Task: among 13 crystals of three elements, find one with a shear modulus of 85 GPa ± 6 GPa. Each candidate is calculated separately with PET-MAD-S 1.6 in UPET.

For every candidate, the mean nearest-neighbour distance is already available from previous calculations and is listed below.

```
candidate     structure  mean nearest-neighbour distance (Å)
Nb2AsN               Pc                               2.2171
VWSi4              C2/m                               2.5438
Zn3CdTe4          P-43m                               2.6782
Zn3CdS4            P3m1                               2.3547
GaCuS2            I-42d                               2.2962
Ga3Sb2As           Imm2                               2.5300
Ge3Sn5Pb2            Cm                               2.6707
Ag4AsCl            R-3m                               2.6689
Th4As3P           Im-3m                               3.1335
Mg5Te4S          I4/mmm                               2.7708
Nb3VN5               Cm                               2.0414
ZrPdSn     half-Heusler                               2.7511
TaNbN2            P-3m1                               2.2027
```

Earlier results for crystals of three elements show that those with a larger mean nearest-neighbour distance mostly have a lower shear modulus. This guides the choice of candidates. The first candidate is Nb3VN5, with a shear modulus of 133 GPa. The value exceeds the target, so the next candidate has a larger mean nearest-neighbour distance. GaCuS2, at 2.2962 Å, gives 33 GPa. The linear estimate is a mean nearest-neighbour distance of about 2.1637 Å. Of the remaining candidates, TaNbN2 comes closest with 2.2027 Å, and it gives 184 GPa. Linear estimate: mean nearest-neighbour distance ≈ 2.2640 Å. Closest remaining candidate: Nb2AsN, at 2.2171 Å. Result: 84 GPa. That is the crystal sought. Search complete after four runs.